Finding the wanted band gap among crystals of two elements

I search 9 crystals of two elements for a band gap of 0.76 eV, within 0.05 eV. Each candidate gets its own vdW-DF-cx calculation in SIESTA 5.4.2. Before these calculations, PBE+D3(BJ) serves to relax the crystal structures.

Each candidate's mean atomic mass, already known beforehand, is in the table below.

```
candidate          mean atomic mass (u)
GaN (P6_3mc)                      41.87
VTe2 (CdI2 type)                 102.05
GaN (zinc blende)                 41.87
HfS2 (CdI2 type)                  80.87
NbS2 (R3m)                        52.34
Bi2Te3 (R-3m)                    160.15
CuTe (Pmmn)                       95.57
WS2 (R3m)                         82.65
NbTe2 (CdI2 type)                116.04
```

Among crystals of two elements, a higher mean atomic mass mostly goes with a smaller band gap, according to earlier results. That guides which candidate I try.

For GaN (P6_3mc), the first candidate, the band gap comes out at 1.27 eV. Since the result lies above the target, I pick HfS2, whose mean atomic mass is higher at 80.87 u. It gives 0.79 eV. That does it: HfS2 gives 0.79 eV, within range of 0.76 eV.